Finding the biaxial strain in the (11-20) plane that gives GaCuO2 (P6_3/mmc) a chosen minimum direct gap

Calculations with LDA in VASP are used to find the biaxial strain in the (11-20) plane at which the minimum direct gap of GaCuO2 (P6_3/mmc) comes to 1.92 eV, within 0.01 eV. Only the settings -1, -0.5, 0, +0.5 and +1 % are available for runs.

The first run, at -0.5 %, gives 1.94 eV. The value is above the target, and a single run does not show which way to go. A second run at -1 % gives 1.99 eV. The last step went the wrong way, so the next run is at 0 %, on the other side. It gives 1.88 eV. Neither of the adjacent settings -0.5 % and 0 % gives a result within the tolerance, although the target of 1.92 eV lies between them. The nearer one is -0.5 %, with 1.94 eV. If the result varied linearly between them, the target would be reached at about -0.33 %.